The task was to find, among 12 crystals that contain manganese, one whose density was 7.23 g/cm³ within 0.30 g/cm³. Candidates were calculated one at a time with r2SCAN in the unnamed code.

The table gives the mean atomic mass of each candidate, known in advance.

\begin{tabular}{lrr}
\hline
candidate & structure & mean atomic mass (u) \\
\hline
TiMnF6 & R-3 & 27 \\
La2Mn2Se2O3 & I4/mmm & 66 \\
MnHgO3 & cubic perovskite & 61 \\
MnWO4 & P2/c & 50 \\
Mn5Al4Ga & P4/mmm & 45 \\
Mn3O4 & I4\_1/amd & 33 \\
Mn2AuPd & Pmmm & 103 \\
MnFeCoNi & P4mm & 57 \\
V2MnCdO7 & C2 & 35 \\
MnFePt6 & Fm-3m & 160 \\
MnRu5Sn6 & C2/m & 106 \\
KMnF3 & cubic perovskite & 30 \\
\hline
\end{tabular}

We relied on a trend seen earlier for crystals that contain manganese, where those with a higher mean atomic mass mostly also had a higher density.

The density of Mn3O4, the first candidate, was 4.80 g/cm³. To bring the value up, we picked MnFeCoNi, with a higher mean atomic mass of 57 u, and obtained 7.95 g/cm³. A straight line through the last two results put the target at a mean atomic mass of about 52 u. Of those left, MnWO4 came nearest, at 50 u, and gave 7.33 g/cm³. With this result the crystal was identified, and the search was complete.